# Which share of Al replaced by Ga gives AlN (rock salt) the wanted band gap

Using Elk with PBE, we vary the share of Al replaced by Ga for AlN (rock salt) until its band gap comes to 1.7 eV, within 0.1 eV. The crystal structures had been relaxed with PBEsol before these calculations. Calculations can be done at 0, 25, 50, 75 and 100 % only, which sets the resolution of the answer.

We start at 50 % and obtain 1.2 eV.

This is too low, and one run does not show which way to go. A second run at 25 % gives 1.9 eV. No setting meets the tolerance. The target of 1.7 eV lies between the results for 25 % and 50 %, which are neighbouring settings, but neither is close enough. The nearer one is 25 %, with 1.9 eV. A straight line between the two results reaches the target at about 32 %.